Determination of the biaxial strain in the (001) plane at which YNi (Pnma) attains a specified volume per atom

A value of the biaxial strain in the (001) plane is sought for which YNi (Pnma) has a volume per atom of 20.58 Å³, within 0.03 Å³. The volume per atom is calculated with MACE-MPA-0 using MACE 0.3.16. Runs are limited to the following settings: -1.6, -0.8, 0, +0.8 and +1.6 %.

Starting at -1.6 %, the calculation yields 19.99 Å³. A value that is too low has been obtained up to this point. Given that stretching a crystal usually gives it more volume, the next run is made at 0 %. The result is 20.28 Å³.

From a straight line through the two latest points, the target is expected at about +1.66 %. A run at +1.6 %, the nearest possible setting, gives 20.60 Å³. The tolerance is met, and no further runs are needed. In all, three runs were made.